At which biaxial strain in the (0001) plane does the density of CaZn2P2 (P-3m1) reach 4.00 g/cm³, within 0.01 g/cm³? Calculations with PET-MAD-S 1.6 in UPET 0.3.1 answer this. A run can be set up at -2, -1, 0, +1 and +2 %, but not at any other setting.

A first run at 0 % gives 4.06 g/cm³. The current result is too high, and stretching a crystal usually lowers its density. The search therefore continues with +2 %, which gives 3.94 g/cm³. Drawing a straight line through the last two results puts the target near +1.0 %. The next run is at +1 %, the nearest setting available, and gives 4.00 g/cm³. That lies within the tolerance around the target of 4.00 g/cm³. The search stops here.

For reference, the runs described so far are listed below in their original order.

```
strain (%)  density (g/cm³)
0                      4.06
2                      3.94
1                      4.00
```